Calculations with PET-OMat-S+D3(BJ) in UPET were used to determine the strain along [11-20] under uniaxial stress for which Sc3GaN4 (R-3m) reaches a volume per atom of 10.853 Å³, within 0.007 Å³. Calculations are available only at 0, +0.75, +1.5 and +2.25 %, so the answer is limited to these settings.

At 0 %, the starting point, the result is 10.807 Å³.

So far the result is too low. Because stretching a crystal usually gives it more volume, the search continued with +0.75 % and obtained 10.850 Å³.

The result falls within the tolerance, so no further runs are needed. In total the search took two runs.